Question: which biaxial strain in the (110) plane brings the band gap of AlBN2 (P-4m2) to 2.745 eV, within 0.009 eV? Method: PBEsol in VASP. Runs are available only at -2, -1, 0, +1 and +2 %.

At -1 %, the first result is 2.834 eV. This is too high. One run does not show which way to go, so a second run is made at -2 %. It gives 2.747 eV. This is within the tolerance of the target. The search ends.